The aim was to find the pressure at which the lattice parameter c of Mg3ZnO4 (P4/mmm) reached 8.2584 Å, within 0.0100 Å. This was determined by calculations with PET-OMat-S in UPET. The runs were restricted to the following settings: 0, 5, 10 and 20 GPa.

A first calculation at 0 GPa yielded 8.5490 Å. The result up to this point was too high. Because pressure usually shortens the lattice parameters, the setting was changed to 5 GPa. This gave 8.4657 Å.

A straight line through the last two runs reached the target at about 17.4 GPa. The nearest available setting, 20 GPa, gave 8.2619 Å. This was within the tolerance, and the search ended.